We searched for the thickness of a film with (10-10) faces that brought the ionisation energy of AlP (wurtzite) to 5.702 eV, within 0.003 eV, using PBEsol calculations in GPAW. Runs could be carried out only at 6.7, 10, 13.4 and 16.7 Å.

The search began with a run at 10 Å and a result of 5.722 eV.

Because the value was too high and one run could not tell the direction, the next run was placed at 13.4 Å. It gave 5.703 eV. That met the target: at 13.4 Å, the result was 5.703 eV, after two runs in total.